Target: an effective hole mass of 0.48 mₑ for Zn3CdSeS3 (R3m), within 0.01 mₑ. Calculations with PBEsol in VASP search over share of Zn replaced by Mg. Runs can be made at 0, 33.3, 66.7 and 100 % and at no other settings.

Run one: 0 %, with 0.34 mₑ. The first run sat at the edge of the settings and fell short. Only one side is left to try. 33.3 % comes next and yields 0.40 mₑ. A linear estimate from the last two runs puts the target near 78 %. The closest setting, 66.7 %, yields 0.48 mₑ. That meets the target of 0.48 mₑ within tolerance. The search stops here, after three runs.